## Choosing the biaxial strain in the (001) plane for a target density in AlGa2As3 (I-4m2)

The task is to find the biaxial strain in the (001) plane at which the density of AlGa2As3 (I-4m2) reaches 4.851 g/cm³, within 0.010 g/cm³. We answer this with r2SCAN calculations in VASP 6.6.1. The settings we are able to run are -2.4, -1.2, 0, +1.2 and +2.4 %, and no others.

At -1.2 %, our first calculation gives 4.814 g/cm³.
A value that is too low has to be corrected, and because stretching a crystal usually lowers its density, the correction means going to -2.4 %. That run gives 4.882 g/cm³.
The target of 4.851 g/cm³ lies between the results for the neighbouring settings -2.4 % and -1.2 %, but neither result is within the tolerance. The closer of the two is -2.4 %, with 4.882 g/cm³. A straight line between the two results reaches 4.851 g/cm³ at about -1.9 %.